The question for Si4SnC5 (P3m1) is at which shear strain between [1-100] and [11-20] its minimum direct gap reaches 2.618 eV, within 0.008 eV. We answer it with r2SCAN calculations in VASP 6.6.1. We did not relax the structures with the same method. They had been relaxed with PBE before these calculations. Only the settings 0, +1.12, +2.25 and +3.38 % are available for runs.

The search begins at +1.12 %, with a result of 2.722 eV.

This is too high. A single run says nothing about which way the value moves, so we tried +3.38 % as well and got 2.615 eV.

That meets the target of 2.618 eV within the tolerance, which ends the search after two runs.